Runs with r2SCAN in VASP are used to find the share of Zr replaced by Hf at which ZrSe2 (Pca2_1) reaches a lattice parameter b of 6.3714 Å. A deviation of up to 0.0030 Å is accepted. We can run at 0, 25, 50, 75 and 100 %. No other settings are possible.

We start at 0 %. The result is 6.4238 Å. The first run sat at the edge of the available settings. Its value came out too high. All remaining candidates lie on one side, and 25 % is next. It yields 6.4057 Å. By a linear estimate, the target lies at about 72 %. The next run is at 75 %, the nearest available setting. It yields 6.3715 Å. This falls within the tolerance of the target value, 6.3714 Å. The search ends after three runs.